This page records a search among 11 crystals that contain zinc for a minimum direct gap of 3.41 eV, with a tolerance of 0.09 eV. Each candidate is calculated in turn with HSE03 in the unnamed plane-wave code. The geometries used here come from an earlier relaxation with PBE. The following table lists the candidates together with their mean atomic mass, known beforehand.

```
candidate             mean atomic mass (u)
MgZn3O4 (R-3m)                       35.56
MgZnSi4O10 (Amm2)                    22.63
Zn4GaInO7 (P6_3/mmc)                 42.93
CaZnO2 (P-6m2)                       34.36
InGaZnO4 (R3m)                       44.85
Zn4SiGeO8 (I-4)                      35.02
Zn6TeSe4S (P3m1)                     72.32
MgZnSn4O10 (Amm2)                    45.28
ZnGaTlO4 (R3m)                       57.64
ZnS (NiAs type)                      48.72
MgZnGe4O10 (Amm2)                    33.76
```

Previous results for crystals that contain zinc point to a trend: a higher mean atomic mass mostly comes with a smaller minimum direct gap. The search follows this trend.

The first candidate is MgZn3O4, and its minimum direct gap comes out as 2.98 eV. The value falls short of the target, which points to a lower mean atomic mass. The next candidate is MgZnGe4O10, with 33.76 u, giving 3.37 eV. That matches the target of 3.41 eV, and the search stops after two runs.